Using VASP with rVV10, we search for the pressure that brings the density of GaN (P6_3/mmc) to 5.02 g/cm³ within 0.03 g/cm³. The accessible settings are restricted to 0, 1.5, 3, 4.5 and 6 GPa.

We begin at 0 GPa and obtain 4.36 g/cm³.

The result so far is too low. Given that pressure raises the density, 1.5 GPa is run next and yields 4.58 g/cm³.

A straight line through the last two runs reaches the target at about 4.5 GPa. The nearest available setting, 4.5 GPa, gives 4.89 g/cm³.

A linear estimate from the last two runs points to about 5.8 GPa. We run the nearest setting, 6 GPa, and obtain 5.01 g/cm³.

This is within tolerance of the target, and no further runs are needed.